The target is a transverse speed of sound of 5.16 km/s, within 0.10 km/s. There are 11 crystals of space group P4/mmm to choose from. Candidates are calculated one by one, using PBEsol in the unnamed plane-wave code. The table below shows the mean nearest-neighbour distance for each candidate. These values come from earlier calculations.

```
candidate	mean nearest-neighbour distance (Å)
TiRuPb2O6	2.107
Ti5Ru4W	2.646
In2CoNi	2.675
Ti2CuMo	2.667
Al4GaIr5	2.592
Nb4CN3	2.191
Ti2TaNbC4	2.175
Cd2SO	2.501
Ti2NbRu3	2.646
MgZr2IN3	2.299
TiVC2	2.096
```

For crystals of space group P4/mmm, earlier results link two properties. When the mean nearest-neighbour distance is larger, the transverse speed of sound is mostly lower. The search follows this trend. Start with Al4GaIr5. The calculation gives 2.60 km/s. The result is below the target. A crystal with a smaller mean nearest-neighbour distance is needed. TiVC2 has a mean nearest-neighbour distance of 2.096 Å, and it gives 6.29 km/s. Use a straight line through the two latest results. It suggests a mean nearest-neighbour distance of about 2.248 Å. The nearest candidate left is MgZr2IN3, at 2.299 Å. It gives 3.12 km/s. A linear estimate from the last two results gives a mean nearest-neighbour distance of about 2.168 Å. Ti2TaNbC4 is nearest among those left. Its mean nearest-neighbour distance is 2.175 Å, and it gives 5.18 km/s. The search ends here. This crystal is the one sought.